The question is which strain along [0001] under uniaxial stress brings the uniaxial stress of AuPt (WC type) to 0.98 GPa, within 0.20 GPa. Calculations with EAM in LAMMPS answer it. Runs are possible only at -1, -0.5, +0.5 and +1 %.

First setting: -0.5 %. Result: -0.84 GPa. The value so far is too low. It is known that more stretching needs more tensile stress. This points to +0.5 %. The run there gave 0.85 GPa. This meets the target of 0.98 GPa within the tolerance. The search stops after two runs.